### The density of In5As4P (I-4m2) as a function of biaxial strain in the (001) plane

Using CP2K 2026.2 with PBE, we search for the biaxial strain in the (001) plane giving In5As4P (I-4m2) a density of 5.077 g/cm³, within 0.009 g/cm³. Only the settings 0, +1.5, +3 and +4.5 % are available for runs.

We start at 0 % and obtain 5.150 g/cm³.
So far the result is too high. Given that stretching a crystal usually lowers its density, +3 % is the natural next step, and it gives 5.018 g/cm³.
From a straight line through the two latest results, the target should lie near +1.7 %. The closest setting, +1.5 %, gives 5.081 g/cm³.
This lies within the tolerance of the target, so the search ends after three runs.